Calculations with r2SCAN, run in the unnamed plane-wave code, were set up to find the biaxial strain in the (001) plane at which the volume per atom of Co2NiSi6 (I4/mmm) reached 12.371 Å³, give or take 0.030 Å³. Only a fixed set of settings was available for the simulations: -2.4, -1.2, 0, +1.2 and +2.4 %.

The initial run was made at +1.2 % and gave 12.730 Å³. The value so far was too high. Since stretching a crystal usually gives it more volume, the next run used 0 %, which gave 12.598 Å³. A linear estimate from the last two runs put the target near -2.1 %, so the run was made at -2.4 %, the closest setting available. It gave 12.360 Å³. With that, the target of 12.371 Å³ was met, and the search stopped.